The aim is to find the pressure that gives Ni2CuSn (F-43m) a change in volume per atom of −3.829 %, to within 0.100 %. Runs with PBEsol in SIESTA 5.4.2 settle the question. Runs are available only at the following settings: 2, 4, 6 and 8 GPa.

At 4 GPa, the starting point, the result is −2.002 %. Too high so far. To find out which way to move, a second run is done at 6 GPa, with a result of −2.911 %. A straight line through the last two runs reaches the target at about 8.0 GPa. The nearest available setting is 8 GPa, which gives −3.789 %. That falls within the tolerance, which completes the search in three runs.